We searched 13 crystals that contain germanium for a density of 4.76 g/cm³ (tolerance 0.10 g/cm³), calculating one candidate after another with vdW-DF-C09 in SIESTA.

Known values of the mean atomic mass for the candidates are as follows.

```
candidate           mean atomic mass (u)
Mg3ZnGe2O8 (R-3m)                   29.4
Si3Ge4Sn3 (R3m)                     73.1
InGeSbSe4 (R3m)                     89.3
ZnGe2SnO7 (C2)                      40.1
Si3Ge3N8 (Pm)                       29.6
Sc2Ge2O5 (P-3m1)                    35.0
GeS (rock salt)                     52.3
Li2ZnGeTe2Se2 (P1)                  70.6
BaZrAl4SiGe3 (Pm)                   58.2
GeSiC2 (P-6m2)                      31.2
LaCoNiGe2 (P4/nmm)                  80.4
CoNiPt2Ge4 (Pm)                     99.8
Ge5Se6S4 (P-3m1)                    64.3
```

Among earlier results for crystals that contain germanium, those with a higher mean atomic mass mostly have a higher density, which guides the choice here.

Starting with CoNiPt2Ge4, we obtain 11.17 g/cm³. That is too high, so next is a crystal with a lower mean atomic mass: Mg3ZnGe2O8, at 29.4 u. It gives 4.72 g/cm³. This crystal matches the target of 4.76 g/cm³, and the search stops.